I search for the pressure at which the volume per atom of BaO (rock salt) comes to 20.6 Å³, accepting a deviation of 0.1 Å³. Each run is an r2SCAN calculation in the unnamed code. For the calculations, I am limited to 0, 2, 4 and 8 GPa.

My first calculation is at 0 GPa, and the result is 21.3 Å³. So far the value is too high. From physics, pressure lowers the volume per atom. I therefore continue with 4 GPa, and the result is 20.3 Å³. A linear estimate from the last two runs puts the target at about 2.8 GPa. I use the nearest setting, 2 GPa, and obtain 20.8 Å³. Since 2 GPa and 4 GPa are adjacent settings whose results straddle the target of 20.6 Å³, and both fall outside the tolerance, no setting succeeds. I report 2 GPa as the closest, with 20.8 Å³, and an interpolated estimate of about 2.8 GPa.